We searched for the biaxial strain in the (001) plane that brings the mean nearest-neighbour distance of Al2SbAs (F-43m) to 2.525 Å within 0.001 Å, using PBEsol in VASP. We can run at -1.5, -1, -0.5 and 0 % and at no other setting.

First result: 2.529 Å, at 0 %.

So far the result is too high, and stretching a crystal usually moves its atoms apart. The search therefore moves to -0.5 %, with 2.525 Å. The result is within tolerance, which ends the search after two runs.